Search over biaxial strain in the (001) plane for YSc2In2N5 (Imm2). Goal: minimum direct gap = 1.475 eV within 0.010 eV. Runs: PBE, VASP 6.6.1. Relaxation was done separately, with PBEsol. Runs are available only at -0.8, 0, +0.8 and +1.6 %.

First run at 0 % gives 1.300 eV. Low by more than the tolerance. Second point at +0.8 %: 1.390 eV. From a linear fit to the last two runs, target near +1.56 %. Closest setting +1.6 % gives 1.475 eV. This is within the tolerance around the target of 1.475 eV, so the search ends here after three runs.